Finding the pressure that gives Sr2CaF6 (Immm) a target minimum direct gap

At which pressure does the minimum direct gap of Sr2CaF6 (Immm) come to 7.60 eV, within 0.04 eV? Calculations with PBEsol in Quantum ESPRESSO answer the question. A run is possible at 0, 5, 10 and 15 GPa, and at no setting in between or beyond.

A first run at 0 GPa returns 7.02 eV. The search opens at the extreme setting, and the result falls short of the target. Settings on one side are all that is left, and the next run, at 10 GPa, yields 7.60 eV. That matches the target of 7.60 eV within the tolerance, and the search ends after two runs.